# Selection of a crystal with a prescribed effective electron mass from crystals of space group P-3m1

This entry documents a search among 9 crystals of space group P-3m1 for an effective electron mass of 0.374 mₑ (tolerance 0.009 mₑ), evaluating candidates individually with PBEsol in GPAW 26.7.0.

Earlier calculations give the following values of band gap for the candidates.

```
candidate  band gap (eV)
Al2InF9            5.423
KInBr2             2.444
Mg2SiO4            4.650
BaMg2F6            5.698
Mg2SnO4            2.073
LaYO3              3.871
K3MgCd2F9          4.025
Sr3As2             0.557
Mg2GeO4            3.349
```

The search draws on a tendency seen in earlier results for crystals of space group P-3m1, where those with a larger band gap mostly also have a larger effective electron mass.

The search starts with Mg2SiO4, which gives 0.400 mₑ. To bring the result down, a crystal with a smaller band gap is chosen, namely K3MgCd2F9 at 4.025 eV, and it yields 0.502 mₑ. K3MgCd2F9 moved the result away from the target, showing that the band gap is not all that matters. To bring the result down, a crystal with a smaller band gap is chosen, namely KInBr2 at 2.444 eV, and it yields 0.370 mₑ. The result is close enough to 0.374 mₑ, so this is the crystal that was looked for. The search took three runs.